We want to find the biaxial strain in its plane at which the film height of SnSeS (single layer) comes to 3.03 Å, to within 0.01 Å, using PBEsol calculations in SIESTA 5.4.2. The available settings are 0, +1.2, +2.4 and +4.8 %, and any answer must come from this list.

The first run, at 0 %, gives 3.10 Å. The first run already used the setting at the end of the range, and its value came out too high. Only settings on one side remain, so the next run used +2.4 %, which gave 3.03 Å. This lies close enough to the target value of 3.03 Å, so no further runs are needed.